At what strain along [1-100] under uniaxial stress does the mean nearest-neighbour distance of AlGa2BAs4 (P3m1) equal 2.3304 Å to within 0.0020 Å? This is determined by PBE calculations in VASP. Runs can be performed at -4.5, -3, -1.5 and 0 %, and at no other setting.

At 0 % the calculation yields 2.3379 Å.

Present result: too high. Relevant relation: stretching a crystal usually moves its atoms apart. Next setting: −3 %. Result at −3 %: 2.3144 Å.

A straight line through the last two runs reaches the target at about −1.0 %. The nearest available setting is −1.5 %, which gives 2.3255 Å.

Between the neighbouring settings −1.5 % and 0 % the result passes 2.3304 Å, yet both results lie outside the tolerance. The best available setting is −1.5 %, giving 2.3255 Å. A linear estimate puts the target at roughly −0.9 %.